Using PBEsol in the unnamed plane-wave code, the lattice parameter a of 8 crystals with the half-Heusler structure is calculated one at a time until one comes to 6.2502 Å, within 0.0200 Å. We already know the mean atomic mass of all the candidates. They are listed here:

```
candidate  mean atomic mass (u)
HfRhBi                   163.46
LuPtBi                   193.01
CeSeO                     78.36
CeSO                      62.73
CeTeO                     94.57
MnPdSb                    94.37
NbRuSi                    74.02
ErNiSb                   115.90
```

For crystals with the half-Heusler structure, earlier results suggest that the mean atomic mass and the lattice parameter a mostly rise together: a higher mean atomic mass tends to mean a larger lattice parameter a. I chose the candidates with this in mind.

The first candidate was CeSeO, with a lattice parameter a of 6.2281 Å.

Since the result is below the target, I moved to a higher mean atomic mass and took MnPdSb (94.37 u), which gave 6.1222 Å.

Against the rule of thumb, MnPdSb took the result further from the target. So the mean atomic mass is only part of the picture, and the search continues. Since the result is below the target, I moved to a higher mean atomic mass and took ErNiSb (115.90 u), which gave 6.2515 Å.

Since that is close enough to 6.2502 Å, this crystal is the one the search was meant to find, and the search ends after three runs.